Matching a given minimum direct gap among crystals that contain germanium

This section searches 14 crystals that contain germanium for one whose minimum direct gap is 3.00 eV, within 0.10 eV. Each candidate is calculated separately with PBE in VASP 6.6.1. The table below lists the volume per atom of each candidate as obtained in earlier calculations.

| candidate | structure | volume per atom (Å³) |
|---|---|---|
| Na4GeCS6 | Cm | 24.339 |
| ZnGeCl6 | R-3 | 22.704 |
| Si2GeCO8 | P3 | 14.079 |
| SiGe3O8 | C2/m | 9.300 |
| GePb4Te2Se3 | Cm | 31.237 |
| ZrGeSn2O8 | I-4 | 11.297 |
| ZrGe3O8 | C222 | 11.819 |
| GeC4 | R3m | 8.225 |
| K2Hg3Ge2Se8 | C2 | 31.831 |
| Ge2Bi2Te3S2 | Cm | 32.197 |
| ZrSi2GeO8 | Pm | 9.681 |
| ZrHfSiGeO8 | I-4m2 | 11.531 |
| Ca2Ge | antifluorite | 31.223 |
| Ge2Sn4Te5Se | P3m1 | 30.718 |

Among crystals that contain germanium, earlier calculations indicate that those with a larger volume per atom generally have a smaller minimum direct gap, and the selection was made on this basis.

The first candidate is ZrHfSiGeO8, with a calculated minimum direct gap of 4.71 eV.

Since the result is too high, Na4GeCS6 is chosen next for its larger volume per atom of 24.339 Å³. Its calculated value is 1.40 eV.

The value falls short of the target. The next candidate therefore has a smaller volume per atom: ZrGe3O8, at 11.819 Å³, which gives 2.31 eV.

Within the set of candidates, the search produced no match. According to the results and the rule governing the search, a volume per atom between 11.531 Å³ and 11.819 Å³ would be required. No untried candidate has a value in this interval. The result closest to it was 2.31 eV, for ZrGe3O8.